Using PBE+D3(BJ) in Quantum ESPRESSO, the minimum direct gap is calculated for candidates from a set of 11 crystals that contain gallium, one after another, until one reaches 1.35 eV within 0.10 eV. Before these calculations, the structures had been relaxed with PBEsol. The following table gives the known mean atomic mass of every candidate.

| candidate | mean atomic mass (u) |
|---|---|
| Ga2CdTe4 (I-4) | 109 |
| LuAlGa2O6 (Cm) | 44 |
| AlGa2N3 (Cmc2_1) | 35 |
| Li2AlGaO4 (C2/m) | 22 |
| Al2GaInO6 (Cm) | 33 |
| AlGaO3 (R3c) | 29 |
| GaAlSb2 (P3m1) | 85 |
| Al2GaAs2P (P3m1) | 51 |
| GaAlAs2 (P3m1) | 62 |
| GaAlP2 (P3m1) | 40 |
| Al2GaSbP2 (Imm2) | 51 |

The choice is guided by earlier results for crystals that contain gallium, in which a higher mean atomic mass was mostly accompanied by a smaller minimum direct gap.

For the first candidate, GaAlP2, the calculated minimum direct gap is 1.71 eV.

Since the result is above the target, a crystal with a higher mean atomic mass is chosen next. This is Al2GaAs2P, whose mean atomic mass is 51 u, and its result is 1.40 eV.

That result is within the tolerance, so this is the crystal that was sought.